## Setting the biaxial strain in the (0001) plane to reach a wanted band gap for ZnBeS2 (R3m)

Let us find the biaxial strain in the (0001) plane at which ZnBeS2 (R3m) reaches a band gap of 3.204 eV, to within 0.020 eV. We try settings one at a time, calculating each with VASP at the r2SCAN level. Only the settings -1.6, -0.8, 0, +0.8 and +1.6 % are open to us, so we work with these.

Run one is at 0 % and yields 3.306 eV. Since the result is too high and one point says nothing about the trend, we also try +1.6 %. This gives 3.459 eV.

Drawing a straight line through the last two points, we expect the target near -1.07 %. We run the closest setting, -0.8 %, and get 3.212 eV. This meets the target of 3.204 eV within the tolerance, which took three runs in all.